### Finding the biaxial strain in the (001) plane that gives ScAs (rock salt) the wanted strain normal to the plane

We look for the biaxial strain in the (001) plane at which ScAs (rock salt) has a strain normal to the plane of −0.8 %, within 0.1 %, and run MACE-MPA-0 calculations in MACE to find it. We pick the answer from -2.4, -1.2, +1.2 and +2.4 %, because those are the only settings we can run.

We start at +1.2 % and get −0.4 %.

With the value too high, we turn to +2.4 %, because a crystal that is stretched in a plane usually gets thinner across it. This run gives −0.8 %. The result falls within the tolerance, and we stop after two runs.